Question for this entry: at which share of F replaced by H does the reflectance at 589 nm of CaF2 (fluorite) come to 6.61 % (within 0.30 %)? I answer it with r2SCAN+rVV10 runs in VASP 6.6.1. The structures are not relaxed at this level. I took them from an HSE06 relaxation done beforehand. I can only run the calculations at 0, 37.5, 50, 87.5 and 100 %.

First setting tried: 100 %. Result: 11.45 %.

My starting point was already at the end of the range, and the result there was too high. That leaves only one direction to go, so the next run was 50 %, which gave 6.44 %.

Close enough to 6.61 %. Search done.

I estimate by interpolation that exactly 6.61 % lies at about 51.7 %.